## Finding the biaxial strain in the (001) plane that gives AlIn3N4 (Cm) a chosen mean nearest-neighbour distance

Our task concerns AlIn3N4 (Cm). We look for the biaxial strain in the (001) plane at which its mean nearest-neighbour distance is 2.026 Å, within 0.001 Å. The calculations use r2SCAN and run in VASP. Keep in mind that only a few settings are available. They are -1.5, -0.75, 0, +0.75 and +1.5 %.

Our starting point is -0.75 %. There the calculation gives 2.016 Å. The current value is too low. Here the physics helps, since stretching a crystal usually moves its atoms apart. The next setting is therefore 0 %. It gives 2.021 Å. A straight line through the two latest points crosses the target at roughly +0.75 %. So we go to +0.75 %, the nearest setting. This gives 2.026 Å. +0.75 % is the answer. It gives 2.026 Å, which meets the target of 2.026 Å. This took three runs.